You want to know what pressure brings the minimum direct gap of C (diamond) to 6.95 eV, give or take 0.01 eV. I find out with HSE06@PBE in GPAW. The geometries are those relaxed with PBEsol, a separate step with another method. Keep in mind that the setup allows 0, 5, 10, 15 and 20 GPa and nothing else.

I start at 5 GPa and get 6.99 eV. That is too high, and one run does not tell me which way to go, so I make a second run at 0 GPa. It gives 6.95 eV. It falls within the tolerance, which ends the search after two runs.